# Selection of crystals of the NiAs type by elastic constant C33

Starting from 12 crystals of the NiAs type, candidates were calculated one by one with PBEsol in Quantum ESPRESSO to find one with an elastic constant C33 of 260.06 GPa, within 20.00 GPa.

The table below lists the formation energy of the candidates, taken from earlier calculations.

| candidate | formation energy (eV/atom) |
|---|---|
| TiS | −1.6116 |
| AlRh | −0.7290 |
| TiN | −1.8584 |
| AuSn | −0.2069 |
| CoBi | 0.1970 |
| NiSb | −0.3016 |
| NbC | −0.5420 |
| VP | −0.9241 |
| PdTe | −0.3369 |
| PdSb | −0.4474 |
| AlCu | −0.0314 |
| AlAg | −0.0762 |

The choice of the next candidate was guided by earlier results for crystals of the NiAs type: in these, a higher formation energy was mostly found together with a lower elastic constant C33. The search began with NbC, whose elastic constant C33 came out as 565.82 GPa. The value exceeded the target, so the search moved to a higher formation energy, taking CoBi (0.1970 eV/atom). It gave 197.05 GPa. The straight line through the two latest results met the target at a formation energy of about 0.0707 eV/atom, and AlCu, at −0.0314 eV/atom, was the nearest candidate left. It gave 258.54 GPa. This was the crystal that had been looked for, and the search ended after three runs.